The minimum direct gap of ZrHfS4 (single layer) depends on the biaxial strain in its plane. We look for the biaxial strain in its plane that gives 0.91 eV, within 0.02 eV. For this we run PBEsol calculations in VASP 6.6.1. The calculations can be done only at -1, 0, +1 and +2 %.

We begin with 0 %. This gives 1.04 eV. This value is too high. One run does not show which way to go. So we make a second run at +1 %. It gives 1.16 eV. By a straight line through the last two points, the target lies at about -1.1 %. We run at -1 %, the nearest setting. This gives 0.91 eV. This value is close enough to the target. No further runs are needed.